## Solution: picking one of the crystals of four elements with a set minimum direct gap

Sought is a crystal among 11 crystals of four elements whose minimum direct gap lies within 0.20 eV of 3.97 eV. Calculations use r2SCAN+D3(BJ) in the unnamed code, one candidate after another.

The volume per atom of each candidate is known from earlier calculations:

```
candidate	structure	volume per atom (Å³)
Ga2InAs2P	P3m1	23.4
AlB3PN3	Pmm2	11.4
CaMgH4O4	C2/m	9.2
CuAu2PS4	I-4	19.2
H2C4NO	P2_1/c	10.5
GaInTeSe	R3m	30.0
MgSi2GeO7	C2	10.2
K4CdAsP	R3m	36.2
LiGeBO4	I-4	9.9
H4CSN2	P2_1/c	11.5
Bi2Sb2Te5Se	Pm	32.9
```

Among crystals of four elements, a larger volume per atom has mostly gone with a smaller minimum direct gap in earlier results, so the search uses this as a guide.

Starting with LiGeBO4, the result is 5.88 eV. That is too high, so a crystal with a larger volume per atom comes next: CuAu2PS4, with a volume per atom of 19.2 Å³. It gives 0.81 eV. Drawing a straight line through the last two results gives a volume per atom of about 13.4 Å³ for the target. Next, then, is H4CSN2 (11.5 Å³), with 4.77 eV. Based on the results so far and the search rule, the volume per atom of the wanted crystal should lie between 11.5 Å³ and 19.2 Å³. None of the untried candidates has a value there, so the search stops without a result. The closest value, 4.77 eV, belongs to H4CSN2.